## Searching over the pressure to reach a target mean nearest-neighbour distance for Hf3Nb3C4 (P3m1)

For Hf3Nb3C4 (P3m1), we looked for the pressure at which the mean nearest-neighbour distance was 2.1636 Å, give or take 0.0020 Å. We ran PBEsol in Quantum ESPRESSO at one setting after another. We could only run calculations at 0, 4, 8, 12 and 16 GPa, so we limited the search to these settings.

Our first run was at 0 GPa. It gave 2.1928 Å. We were too high at this stage. Since pressure usually brings the atoms closer together, we moved to 4 GPa, on the side that should correct this. That run gave 2.1829 Å.

A straight line through the last two runs reached the target at about 11.8 GPa. The nearest setting available was 12 GPa, which gave 2.1645 Å. That result fell within the tolerance of the target, and we ended the search after three runs.

To review the procedure, the table below shows every run in the order in which it was performed.

| pressure (GPa) | mean nearest-neighbour distance (Å) |
|---|---|
| 0 | 2.1928 |
| 4 | 2.1829 |
| 12 | 2.1645 |